## Matching a target Debye temperature within crystals of space group I-42m

Among 13 crystals of space group I-42m, we look for a Debye temperature of 131.4 K, within 20.0 K, by computing one candidate at a time with SevenNet-l3i5 in SevenNet.

Earlier calculations give the following values of mean nearest-neighbour distance for the candidates.

| candidate | mean nearest-neighbour distance (Å) |
|---|---|
| ZnCdHg2Te4 | 2.759 |
| K2NaSbS4 | 2.661 |
| ZrCdCu2Se4 | 2.507 |
| MgZnHg2Se4 | 2.599 |
| Al4CN2O | 1.921 |
| Al4SeCN2 | 2.001 |
| NaMn2InSe4 | 2.614 |
| TiFeCu2Se4 | 2.438 |
| Ba6SiGeO10 | 2.165 |
| LiAg2AsO4 | 1.963 |
| HfCu2HgS4 | 2.383 |
| KLi2AsO4 | 1.936 |
| Fe2Co5NiPt8 | 2.562 |

The choice of candidates follows a trend seen in earlier results for crystals of space group I-42m. In these, a larger mean nearest-neighbour distance usually comes with a lower Debye temperature.

The search begins with MgZnHg2Se4, which yields 175.0 K. A larger mean nearest-neighbour distance should lower the result, so we calculate K2NaSbS4, with 2.661 Å, and find 127.7 K. This makes it the crystal sought, and the search stops here.